At which strain along [0001] under uniaxial stress does the density of Re (P6_3/mmc) reach 20.92 g/cm³, within 0.02 g/cm³? We answer this with PBEsol calculations in Quantum ESPRESSO. In this exercise, calculations are limited to 0, +1, +2 and +3 %.

The calculation at 0 % comes out at 21.25 g/cm³.
We move to +2 %, since the value so far is too high and stretching a crystal usually lowers its density. This run gives 21.03 g/cm³.
Fitting a straight line through the last two runs gives about +3.0 % for the target. The next run is therefore at +3 %, the nearest available setting, and gives 20.91 g/cm³.
This is within the tolerance, so the search ends here.